**Which biaxial strain in the (0001) plane brings the volume per atom of Ti3P2S3 (P-62m) to a set value?**

At which biaxial strain in the (0001) plane does the volume per atom of Ti3P2S3 (P-62m) reach 16.68 Å³, within 0.02 Å³? You answer this with PBE calculations in VASP. For this task, you pick your runs from -1.5, -1, -0.5 and 0 % and from nothing else.

Run one uses −0.5 % and returns 16.81 Å³.

So far the result is too high. We know that stretching a crystal usually gives it more volume. This tells us which side to search, and the next run uses −1 %, which gives 16.69 Å³. With this result the search is complete.